Among 11 crystals of space group Cmmm, we seek one whose maximum zone-centre phonon frequency without LO shift is 928 cm⁻¹ within 10 cm⁻¹, calculating candidates one by one with rigid-ion Morse in LAMMPS. The following table collects the volume per atom of each candidate from earlier calculations.

```
candidate   volume per atom (Å³)
BaSr2Ti3O9                  12.3
BaCa2Ti3O9                  11.9
Sr3ZrSn2O9                  13.8
CaZnO2                      15.4
BaSr2Zr3O9                  14.5
ZrSiO4                      10.5
GeSn3O8                     11.3
SiGeSn2O8                   10.4
GeSnO4                      10.6
Ba2CaSn3O9                  13.7
SiGe2SnO8                    9.7
```

Earlier results for crystals of space group Cmmm show that those with a larger volume per atom mostly have a lower maximum zone-centre phonon frequency without LO shift, and this guides the choice of candidates.

First, BaSr2Ti3O9 is calculated, giving a maximum zone-centre phonon frequency without LO shift of 725 cm⁻¹.

With the result below the target, the search moves to a smaller volume per atom and takes SiGeSn2O8 (10.4 Å³), which gives 932 cm⁻¹.

With this result the crystal sought is found, and no further candidates are examined.